# The ionisation energy of films that contain selenium and a search for a target value

This part looks for a crystal among 13 films that contain selenium whose ionisation energy is 3.54 eV, with a tolerance of 0.06 eV. Candidates are calculated one after the other with LDA, using Quantum ESPRESSO.

For each candidate, the mean nearest-neighbour distance has been calculated before, and the values are given in the table below.

| candidate | crystal structure | film | mean nearest-neighbour distance (Å) |
|---|---|---|---|
| Zn5Se2S3(11-20) | R3m | 3.8 Å | 2.251 |
| Ag6SeO2(111) | – | 8 Å, Se at the surface | 2.093 |
| K2Se(111) | antifluorite | 4.3 Å | 3.219 |
| MgHgSe2(11-20) | P3m1 | 4.3 Å | 2.501 |
| Cd2SeS(100) | Pmn2_1 | 4.2 Å | 2.453 |
| CdHgSeS(11-20) | P3m1 | 4.2 Å | 2.453 |
| Zn3Cd2Se2S3(11-20) | R3m | 7.9 Å | 2.321 |
| ZnHgTeSe(11-20) | R3m | 4.2 Å | 2.466 |
| Fe3Se2S4(001) | – | 8 Å, Se at the surface | 2.150 |
| Pb5SeS4(100) | I4/mmm | 4.2 Å | 2.695 |
| Pb2SeS(110) | P4/mmm | 6.0 Å | 2.691 |
| Pb2TeSe(11-20) | R-3m | 8.8 Å | 2.877 |
| ZnCdSe2(11-20) | R3m | 6.1 Å | 2.424 |

Earlier results for films that contain selenium show that those with a larger mean nearest-neighbour distance mostly have a lower value of the ionisation energy. This was used to guide the choice of candidates.

1. The first calculation is for Pb2TeSe(11-20) and gives 4.92 eV.
2. Since the result is above the target, a crystal with a larger mean nearest-neighbour distance is chosen next. This is K2Se(111), whose mean nearest-neighbour distance is 3.219 Å, and it gives 3.53 eV.

This matches the target of 3.54 eV within the tolerance, so the search among the crystals ends here.